**Mean nearest-neighbour distance across crystals that contain oxygen: a targeted search**

Aim: to find which of 13 crystals that contain oxygen has a mean nearest-neighbour distance of 2.18 Å, within 0.01 Å. The mean nearest-neighbour distance is calculated with PBEsol in VASP 6.6.1, one candidate at a time.

The mean atomic mass of each candidate is already known and is listed below.

| candidate | structure | mean atomic mass (u) |
|---|---|---|
| Ga2O3 | Pbcn | 37.49 |
| BaBrClO6 | Cc | 38.74 |
| CaAlPbBiO6 | F-43m | 57.92 |
| GdGaO3 | cubic perovskite | 54.99 |
| HfCd4SiO8 | P2/m | 56.01 |
| TiNbO4 | Pmma | 34.13 |
| Hf2NbVO8 | Cmm2 | 52.40 |
| Li2HfO3 | C2/m | 40.06 |
| Na3Li2ReO6 | C2 | 30.42 |
| LuNbPb2O6 | Fm-3m | 77.83 |
| Ba2Nb2O7 | Cmc2_1 | 52.04 |
| HfCd2SnO6 | P4/m | 61.80 |
| Ge3SnO8 | C2 | 38.72 |

Earlier work on crystals that contain oxygen shows that a higher mean atomic mass is mostly found together with a larger mean nearest-neighbour distance, and this is used to direct the search.

The first candidate is Li2HfO3, and its mean nearest-neighbour distance comes out at 2.09 Å. Too low. Moving to a higher mean atomic mass, the search takes Ba2Nb2O7, whose mean atomic mass is 52.04 u, and obtains 2.04 Å. The outcome for Ba2Nb2O7 runs counter to the expected tendency. Clearly more than the mean atomic mass matters here. The search is continued. Since the value lies below the target, HfCd2SnO6 is chosen for its higher mean atomic mass of 61.80 u. Its result is 2.11 Å. Since the value lies below the target, LuNbPb2O6 is chosen for its higher mean atomic mass of 77.83 u. Its result is 2.18 Å. That identifies the crystal in question, and the search stops here.